# Setting the maximum gap near the Fermi level of PtTe2 (sheet) by share of Pt replaced by In

This search finds the share of Pt replaced by In that gives PtTe2 (sheet) a maximum gap near the Fermi level of 0.65 eV, within 0.01 eV. Each run is a PBE calculation in GPAW 26.7.0. Calculations are available only at 0, 8.33, 14.29 and 25 %.

Starting at 14.29 %, the value is 0.63 eV. Below the target, and with one run the way to go is unclear. The run at 0 % gives 0.73 eV.

The results at 0 % and 14.29 % bracket the target. A run at 8.33 % gives 0.65 eV. This is within the tolerance, so the search ends.